The goal is a degree of spin polarisation near the Fermi level of 45 %, within 2 %, among 9 crystals of space group Cmmm. The candidates are calculated one by one with LDA in Quantum ESPRESSO 7.5. Before these calculations, all structures were relaxed with PBEsol.

Each candidate's mean atomic mass is known in advance, as shown in the following table.

| candidate | mean atomic mass (u) |
|---|---|
| MnFe2Ni2Pt3 | 108.7 |
| Mn2Co2N | 48.3 |
| MnNi2Pd2Pt3 | 121.3 |
| FeCo | 57.4 |
| MnCr2Ni2Pt3 | 107.7 |
| MnNi2Pt3Ru2 | 120.0 |
| VFeO4 | 28.5 |
| Fe2PdPt | 103.3 |
| NbVO4 | 34.6 |

Among crystals of space group Cmmm, a higher mean atomic mass has mostly gone together with a lower degree of spin polarisation near the Fermi level in earlier results. We use this to choose the next candidate. For FeCo, the first candidate, the calculation yields 64 %. The target lies below this value. The next crystal should have a higher mean atomic mass, and MnCr2Ni2Pt3, at 107.7 u, is chosen. Its result is 32 %. Below target. A candidate with a lower mean atomic mass is taken: Fe2PdPt, mean atomic mass = 103.3 u, giving 44 %. With this result the search is complete, as this crystal is the one we set out to find.